**Share of Lu replaced by In and the band gap of LuAlO3 (R3c)**

At which share of Lu replaced by In does LuAlO3 (R3c) reach a band gap of 3.307 eV, to within 0.070 eV? This is settled by r2SCAN calculations run in VASP 6.6.1. Available settings for the runs: 0, 25, 50, 75 and 100 %, and no others.

A first run is made at 100 % and gives 3.099 eV. Since the opening run already used the extreme setting and fell short, the search can only move one way from here. Running 75 % next: 3.352 eV. This meets the tolerance. Search finished.